Finding a target elastic constant C44 among crystals that contain phosphorus

Which of these 13 crystals that contain phosphorus reaches an elastic constant C44 of 43.7 GPa, to within 2.0 GPa? Candidates were calculated one by one, PBEsol in VASP 6.6.1.

The mean nearest-neighbour distance of each candidate is known from earlier calculations:

```
candidate             mean nearest-neighbour distance (Å)
Al4PN3 (P-43m)                                       1.99
Al4SbP3 (R3m)                                        2.40
MnPtP (half-Heusler)                                 2.50
Al2GaPN2 (P3m1)                                      1.99
Al3InP4 (I-42m)                                      2.39
LiCu2P2 (I4/mmm)                                     2.37
LaP (NiAs type)                                      3.02
In3AsP2 (I-4m2)                                      2.57
MgZnPI (P3m1)                                        2.44
SrZnPF (P4/nmm)                                      2.46
AlB2SbP2 (P3m1)                                      2.12
LuPO3 (R-3c)                                         1.81
BaMoP2O8 (P-3m1)                                     1.69
```

Previous results for crystals that contain phosphorus say that a larger mean nearest-neighbour distance mostly means a lower elastic constant C44, at least within this group. The search relies on that.

1. The calculated elastic constant C44 of SrZnPF, the first candidate, is 38.2 GPa.
2. Too low. Moving to a smaller mean nearest-neighbour distance, I ran LiCu2P2 (mean nearest-neighbour distance 2.37 Å) and got 42.8 GPa.

This crystal meets the target within the tolerance. Total: two runs.